Share of Ga replaced by Al as a control on the volume per atom of Ga4SbAs2P (Cm)

This search targets a volume per atom of 23.42 Å³, within 0.01 Å³, for Ga4SbAs2P (Cm). The variable is the share of Ga replaced by Al, and PBEsol calculations in the unnamed plane-wave code supply each value. Runs are available at 0, 25, 50, 75 and 100 % and at no other settings.

A first run at 75 % returns 23.58 Å³. The first value is too high, but the way down is not yet clear. A run at 25 % gives 23.42 Å³. With this result inside the tolerance, the search concludes.